Adjusting the biaxial strain in the (11-20) plane to reach a wanted minimum direct gap in Se (P3_221)

Exercise: find the biaxial strain in the (11-20) plane for which the minimum direct gap of Se (P3_221) equals 0.78 eV to within 0.01 eV. We use r2SCAN+D3(BJ), as implemented in GPAW. All crystal structures had been optimized with PBE+D3(BJ) before the calculations. Only the settings -2, -1, 0, +1 and +2 % are available for the calculations.

Start with a run at −2 %. This gives 0.83 eV. The first setting lies at the end of the range. Its value is too high. So the search continues on the one side that is left, with −1 %. This gives 0.78 eV. That is close enough to 0.78 eV. No further run is needed.